Which of 11 crystals that contain gallium has a maximum zone-centre phonon frequency without LO shift of 635.79 cm⁻¹, within 20.00 cm⁻¹? The maximum zone-centre phonon frequency without LO shift is calculated with PET-MAD-S 1.6 in UPET 0.3.1, one candidate at a time. Previous calculations provide the following volume per atom for the candidates.

```
candidate    structure  volume per atom (Å³)
GaAlSb2            R3m                 29.23
LiGaS2            P3m1                 20.00
ScGaAsN           P3m1                 18.17
Ga5GePb2          P3m1                 24.91
AlGa2As3          P3m1                 22.85
GaIn3S4          I-42m                 24.62
YGaIn2N4          P3m1                 15.19
YSc2Ga3N6           Cm                 11.20
MgGaIn           I-4m2                 24.07
Ga2AsCl         Pmn2_1                 26.68
Al5Ga2As5P2        R3m                 22.18
```

The choice of the next candidate follows a trend from earlier results for crystals that contain gallium: where the volume per atom is larger, the maximum zone-centre phonon frequency without LO shift is mostly lower.

First, AlGa2As3 is calculated. Result: 366.85 cm⁻¹.

The result falls short of the target. Next comes YGaIn2N4, whose volume per atom is smaller at 15.19 Å³. Result: 722.61 cm⁻¹.

Linear estimate from the last two results: a volume per atom of about 17.06 Å³. The closest remaining candidate is ScGaAsN, at 18.17 Å³. Result: 526.54 cm⁻¹.

After three runs, the search stops without a result. The target was 635.79 cm⁻¹. The results and the search rule place the volume per atom of the wanted crystal between 15.19 Å³ and 18.17 Å³, and none of the remaining candidates has a volume per atom in this interval. The nearest value came from YGaIn2N4, at 722.61 cm⁻¹.